Searching among crystals that contain titanium for a given maximum zone-centre phonon frequency without LO shift

The task is to find, among 11 crystals that contain titanium, one whose maximum zone-centre phonon frequency without LO shift is 997.31 cm⁻¹ within 30.00 cm⁻¹. Candidates are calculated one by one with PBEsol, using VASP 6.6.1.

For every candidate the mean nearest-neighbour distance is already known from earlier calculations. The table below collects these values.

```
candidate   structure  mean nearest-neighbour distance (Å)
TiO2         P6_3/mmc                                1.806
TiPtRuSi2       I-4m2                                2.441
TiH2           I4/mmm                                1.895
TiCu3           Fm-3m                                2.530
LiLaHfTiO6      F-43m                                2.110
TiCo2MoSi2     Pmc2_1                                2.345
Li2TiO3          Immm                                1.972
TiSi3C4         P-4m2                                1.907
TiAg3        P6_3/mmc                                2.840
TiNbMo2          Cmmm                                2.688
BaCaTi2O6       I-42m                                2.094
```

Among crystals that contain titanium, a larger mean nearest-neighbour distance has mostly gone together with a lower maximum zone-centre phonon frequency without LO shift in earlier results, and the search makes use of this.

We begin with TiSi3C4, which gives 851.83 cm⁻¹.

Since the value falls short of the target, the search moves to TiO2, whose mean nearest-neighbour distance of 1.806 Å is smaller. Its result is 1002.55 cm⁻¹.

That matches the target of 997.31 cm⁻¹ within the tolerance, so this is the crystal that was looked for.